### Finding the share of N replaced by C that gives Zr3HfN4 (C2/m) the wanted lattice parameter b

We look for the share of N replaced by C that gives Zr3HfN4 (C2/m) a lattice parameter b of 3.2338 Å, within 0.0010 Å, using r2SCAN calculations in VASP. You may choose from 0, 6.25, 12.5 and 25 %, and no other settings are possible.

At 25 %, the first run gives 3.2482 Å. Since the starting setting was an extreme one and its result came out too high, the search can only move in one direction. Trying 12.5 % gives 3.2395 Å. Drawing a straight line through the last two results gives an estimate of about 4.3 %. We run at 6.25 %, the nearest available setting, and get 3.2332 Å. With 3.2332 Å at 6.25 %, the search is finished after three runs.